The question is which of 13 crystals of two elements comes within 3 GPa of a shear modulus of 25 GPa. Calculations with PBEsol in SIESTA check one candidate at a time. The mean nearest-neighbour distance of each candidate is known from earlier calculations and appears below.

```
candidate   structure  mean nearest-neighbour distance (Å)
AgMo3      Cu3Au type                               2.7943
CsBr        CsCl type                               3.6587
AgPt3      Cu3Au type                               2.7891
AgHg        CsCl type                               2.8789
ZrO2         P4_2/nmc                               2.0833
LaMg3           Fm-3m                               3.2156
SiSb        rock salt                               2.8090
TlPb             R-3m                               3.4725
LaSn3      Cu3Au type                               3.3691
Cu3Pt      Cu3Au type                               2.5915
Mg3Ni      Cu3Au type                               2.9060
CdCu5          P6/mmm                               2.4745
YGa3       Cu3Au type                               2.9865
```

In crystals of two elements, a larger mean nearest-neighbour distance usually comes with a lower shear modulus, according to earlier results. The search relies on this.

1. The candidate Cu3Pt goes first and gives 61 GPa.
2. That is too high, so the next candidate has a larger mean nearest-neighbour distance: YGa3, at 2.9865 Å. It gives 42 GPa.
3. From a straight line through the last two points, the target falls at a mean nearest-neighbour distance of about 3.3399 Å. We take LaSn3 (3.3691 Å), the nearest one left, and get 27 GPa.

This crystal meets the target of 25 GPa. The search ends after three runs.